Finding a crystal of the right ionisation energy among films with (001) faces

Among 12 films with (001) faces, we look for one whose ionisation energy is 7.19 eV, allowing 0.20 eV. Each candidate's ionisation energy is calculated in turn using HSE06 in VASP. Before these calculations, the structures were relaxed with PBEsol, which is not the method used for the values themselves.

Earlier calculations provide the band gap for each of the candidates, which we collect in the table below.

| candidate | crystal structure | film | band gap (eV) |
|---|---|---|---|
| HfO2(001) | – | 8 Å, O at the surface | 5.8 |
| SiO2(001) | P4_32_12 | 5.3 Å | 5.0 |
| CuAgCl2(001) | – | 11 Å, Cu at the surface | 2.4 |
| NaBH4(001) | P4_2/nmc | 8.7 Å | 6.9 |
| Sr2PbSe3(001) | – | 9 Å, Sr at the surface | 1.8 |
| CsRbCl2(001) | – | 14 Å, Rb at the surface | 5.9 |
| NaTaO3(001) | Pnma | 5.5 Å | 5.0 |
| KF(001) | rock salt | 5.3 Å | 6.6 |
| LiGaO2(001) | I4_1/amd | 8.5 Å | 3.2 |
| EuPb2S3(001) | – | 9 Å, Pb at the surface | 0.9 |
| Si(001) | diamond | 4.1 Å, H-capped | 3.0 |
| TeO2(001) | P4_32_12 | 7.4 Å | 4.6 |

Since earlier results for films with (001) faces show that a larger band gap mostly comes with a higher ionisation energy, we choose the next candidate with this in mind.

For the first candidate, KF(001), the calculation gives 7.48 eV.

The result is too high, so we pick CsRbCl2(001), which has a smaller band gap of 5.9 eV. Its calculation gives 6.99 eV.

The search is thus finished after two runs, since this crystal is the one we set out to find.